Which strain along [001] under uniaxial stress gives Zr3HfO8 (P-4m2) a band gap of 3.90 eV, within 0.01 eV, is the question here, and calculations with PBEsol in VASP settle it. Only the settings -2.4, -1.6, -0.8 and 0 % enter the calculations, so the answer must come from among them.

The first run, at 0 %, gives 4.08 eV. With the first run at the edge of the range and its value too high, every remaining candidate lies on one side. The search turns to -1.6 % and obtains 3.90 eV. With this result inside the tolerance, the search concludes.